The question here is at which pressure the density of Sr2TiMnO6 (P4/mmm) reaches 5.664 g/cm³, within 0.020 g/cm³, and we answer it with PBEsol calculations in GPAW 26.7.0. Because runs can only be done at 0, 4, 8 and 12 GPa, the question has to be settled at one of these settings.

Starting from 0 GPa, the result is 5.454 g/cm³. Our current value is too low. Physics points the way here: pressure raises the density. Following that, we moved to 8 GPa and obtained 5.674 g/cm³. With 5.674 g/cm³ at 8 GPa, the target of 5.664 g/cm³ is met, and the search ends after two runs.